## Maximum zone-centre phonon frequency without LO shift target across crystals of space group Pmm2 that contain copper

Target: maximum zone-centre phonon frequency without LO shift of 246.1 cm⁻¹, tolerance 10.0 cm⁻¹, among 15 crystals of space group Pmm2 that contain copper. Maximum zone-centre phonon frequency without LO shift is computed per candidate, using MACE-MPA-0 in MACE 0.3.16. The table lists the known mean atomic mass of each candidate.

| candidate | mean atomic mass (u) |
|---|---|
| NiCu2Ag3Sn2 | 93.4 |
| CdCuSnO3 | 57.1 |
| ZnCdCu2O4 | 46.1 |
| InCuSO | 56.6 |
| NiCuAg4Sn2 | 98.9 |
| CoNiCu2 | 61.2 |
| Ti7CoCu8 | 56.4 |
| Al2CuAg | 56.3 |
| Cu3Pd3Sn2 | 93.4 |
| InCuSeS | 72.3 |
| Mn2FeCu4Pt | 76.9 |
| CuAgSn2 | 102.2 |
| Ni3Cu3Sn2 | 75.5 |
| NiCu2Pt | 95.2 |
| Co3Cu3Sn2 | 75.6 |

Guide for the selection: in earlier results for crystals of space group Pmm2 that contain copper, mean atomic masses and maximum zone-centre phonon frequencies without LO shift mostly move in opposite directions.

Starting point Ti7CoCu8, result 292.0 cm⁻¹.

Result too high. Next candidate CdCuSnO3, mean atomic mass 57.1 u, higher than before. Result 554.2 cm⁻¹.

CdCuSnO3 moves away from the target despite its mean atomic mass. The rule of thumb is only rough. Result too high. Next candidate CuAgSn2, mean atomic mass 102.2 u, higher than before. Result 159.2 cm⁻¹.

The result is below target, so Cu3Pd3Sn2, with a lower mean atomic mass of 93.4 u, is next. It gives 192.1 cm⁻¹.

The last two points, joined by a straight line, reach the target at mean atomic mass ≈ 79.0 u. Next Mn2FeCu4Pt (76.9 u): 238.4 cm⁻¹.

Target met. This crystal ends the search after five runs.